## Matching a desired longitudinal speed of sound within crystals that contain oxygen

Calculations with optB88-vdW in VASP were performed for one candidate at a time, in order to identify among 11 crystals that contain oxygen one whose longitudinal speed of sound is 3.356 km/s, within 0.200 km/s. For each candidate, the mean nearest-neighbour distance is known from previous calculations and is shown in the table below.

| candidate | structure | mean nearest-neighbour distance (Å) |
|---|---|---|
| Li2O | antifluorite | 2.001 |
| BaZrO3 | cubic perovskite | 2.287 |
| GeCO4 | I-4 | 1.470 |
| SrTiO3 | cubic perovskite | 2.125 |
| Sr3PbO | Pm-3m | 2.794 |
| Ca3PbO | Pm-3m | 2.615 |
| Ba3PbO | Pm-3m | 2.981 |
| SrCaTi2O6 | Fm-3m | 2.111 |
| CaTiO3 | cubic perovskite | 2.095 |
| GeO2 | rutile | 1.914 |
| SnO2 | rutile | 2.081 |

Among crystals that contain oxygen, a larger mean nearest-neighbour distance has been found in earlier results to go mostly with a lower longitudinal speed of sound, and the choice of candidates was guided accordingly.

The search was begun with BaZrO3, for which 6.861 km/s was obtained. As the value exceeded the target, Ba3PbO, whose mean nearest-neighbour distance is larger at 2.981 Å, was calculated next and gave 3.446 km/s. At 3.446 km/s, the result for Ba3PbO meets the target, and the search was concluded after two runs.